Density across crystals of three elements: looking for a match

Target: a density of 7.95 g/cm³, within 0.30 g/cm³, among 13 crystals of three elements. Calculations are MACE-MPA-0 in MACE 0.3.16, one candidate per run. Candidates with their mean atomic mass, known in advance:

```
candidate,structure,mean atomic mass (u)
CoNiPd2,P3m1,83
NbWMo2,P4/mmm,117
NaHF2,R-3m,15
LiInS2,Pna2_1,46
LaNi2Pd3,Cmmm,96
Cu3BiO4,I-42m,58
CoNiF4,Cmmm,32
TiAl2Ru3,P-3m1,68
Mg5ZnSe6,Cmmm,55
NbAlO4,Pmma,31
InAu2Pd,P3m1,154
SnSiO4,P2_1/c,35
ScVO4,I4_1/amd,27
```

Earlier results for crystals of three elements show that those with a higher mean atomic mass mostly have a higher density. I use this to choose the next candidate.

Starting with InAu2Pd, I get a density of 13.62 g/cm³. The result is above the target, so I picked LaNi2Pd3, with a lower mean atomic mass of 96 u. Result: 9.20 g/cm³. The last two results point, along a straight line, to a mean atomic mass near 80 u. I ran CoNiPd2, whose mean atomic mass is 83 u, and got 10.23 g/cm³. I expected CoNiPd2 to come closer, but it moved away. The mean atomic mass does not tell the whole story. To bring the value down I chose Cu3BiO4, whose mean atomic mass of 58 u is lower. Its result is 8.05 g/cm³. Close enough to 7.95 g/cm³. This is the one.